Looking through crystals that contain arsenic for the right maximum zone-centre phonon frequency without LO shift

To find which of 15 crystals that contain arsenic reaches a maximum zone-centre phonon frequency without LO shift of 471.9 cm⁻¹ (within 20.0 cm⁻¹), I calculated candidates one after the other using PET-MAD-S 1.6 in UPET.

I have listed the volume per atom for every candidate below, as known from earlier calculations.

```
candidate    structure  volume per atom (Å³)
Al2GaSb2As       I-4m2                  27.0
AlIn2As2P        I-4m2                  25.6
In3AsP2         I4/mmm                  21.5
LaAsTe3         P2_1/m                  31.1
Al4GaAs2P3        Imm2                  21.4
Al5AsC3         P6_3mc                  13.6
Al4As3F3            Cm                  18.0
GaIn2SbAs2        I4mm                  23.5
Ta3Nb3AsP5          Cm                  16.1
Al7AsP6            R3m                  20.8
AlGa3Bi2As2       P3m1                  27.3
Ga4Sb3As2N3         Cm                  20.0
GaIn4As5           I-4                  27.2
SrHg2As2          R-3m                  28.5
GaAlAs2          P-4m2                  22.9
```

For crystals that contain arsenic, previous results suggest that the volume per atom and the maximum zone-centre phonon frequency without LO shift mostly move in opposite directions. Candidates with a larger volume per atom should therefore have a lower maximum zone-centre phonon frequency without LO shift, and I chose on that basis. First up was Al4As3F3, with a result of 688.3 cm⁻¹. To bring the value down, I chose GaAlAs2, with a larger volume per atom of 22.9 Å³, and it gave 366.7 cm⁻¹. Going by a straight line through the last two results, a volume per atom of about 21.3 Å³ should hit the target. That made Al4GaAs2P3, with 21.4 Å³, the next choice, and it gave 440.7 cm⁻¹. Drawing a straight line through the last two points suggests a volume per atom of roughly 20.8 Å³. The closest remaining candidate is Al7AsP6, at 20.8 Å³, which gave 481.2 cm⁻¹. That puts it within the tolerance, so I stopped the search with this crystal.